Using PBEsol in GPAW, runs at several settings of share of Si replaced by Sn are made until the lattice parameter a of SiO2 (P6_322) lies within 0.03 Å of 5.45 Å. Results can be obtained for 0, 25, 50, 75 and 100 %, and for no other settings.

A first calculation at 0 % yields 5.06 Å. Result of the first run: too low, at an extreme setting. That leaves the settings on one side only. Next: 25 %, which gives 5.18 Å. The straight line through the last two points meets the target near 81 %. Next, then, is 75 %, with 5.47 Å. Here the result meets the target of 5.45 Å within the tolerance, and the search is finished.